The target is a mean nearest-neighbour distance of 2.3934 Å ± 0.0008 Å for Ru2SnSeS2 (Pc). The biaxial strain in the (010) plane is varied, and each setting is evaluated with PBE in VASP 6.6.1. Of all conceivable settings, runs are possible only at -1, 0, +1 and +2 %.

The first setting tested was 0 %, giving 2.3845 Å. Because stretching a crystal usually moves its atoms apart, a result that is too low indicates on which side the next setting lies. +2 % was therefore run, giving 2.3929 Å. The target of 2.3934 Å is thereby met within the tolerance, and the search was stopped.